The aim is to identify which of 13 crystals that contain silicon has a minimum direct gap of 1.3 eV, to within 0.2 eV. The minimum direct gap is calculated with PW91 in SIESTA, one candidate at a time. The crystal structures used in these calculations had previously been relaxed with PBE. For all candidates, the mean atomic mass is known in advance and is given below.

| candidate | mean atomic mass (u) |
|---|---|
| Si2PbC3 (Imm2) | 49.90 |
| SiO2 (rutile) | 20.03 |
| Zn4SiGeSn2N8 (P1) | 44.48 |
| MgSc2Si2O8 (P-3c1) | 22.95 |
| HfPtSi (half-Heusler) | 133.89 |
| HfSiO4 (F-43m) | 45.10 |
| Si3N4 (P6_3/m) | 20.04 |
| Si4GeSn (Imm2) | 50.61 |
| SiGe2 (Pmn2_1) | 57.78 |
| Si2SnO6 (C222) | 30.10 |
| Si2Ge3PbN8 (Pm) | 42.38 |
| HfTi2SiO8 (C2/m) | 35.86 |
| SiO2 (Pna2_1) | 20.03 |

Among crystals that contain silicon, a higher mean atomic mass has generally been found to accompany a smaller minimum direct gap in earlier results. The selection of candidates is guided accordingly.

1. The search begins with SiGe2, for which the calculation gives 0.7 eV.
2. Since the result falls short of the target, the next candidate is chosen with a lower mean atomic mass. This is Si2PbC3, with a mean atomic mass of 49.90 u, and its calculation yields 0.7 eV.
3. To raise the result, a candidate with a lower mean atomic mass is selected, namely Si2Ge3PbN8 (42.38 u). It yields 1.3 eV.

The result matches the target of 1.3 eV within the tolerance, so this crystal is identified as the one sought.